My goal was a band gap of 1.096 eV for ZnTe (zinc blende), within 0.008 eV, by adjusting the shear strain between [110] and [001]. I did the calculations in Quantum ESPRESSO at the vdW-DF3-opt2 level. Any run I do has to be at one of 0, +1.5, +3 and +4.5 %, as no other settings are possible.

I began with +4.5 %, which gave 0.947 eV.
The value from my first run was too low, and that run had used the last setting available in that direction. That left one side only, so I tried +1.5 % and got 1.052 eV.
A linear estimate from the two latest runs gives about +0.2 %. The nearest available setting is 0 %, and there the result was 1.101 eV.
So 0 % is the answer, with 1.101 eV. I needed three runs to get there.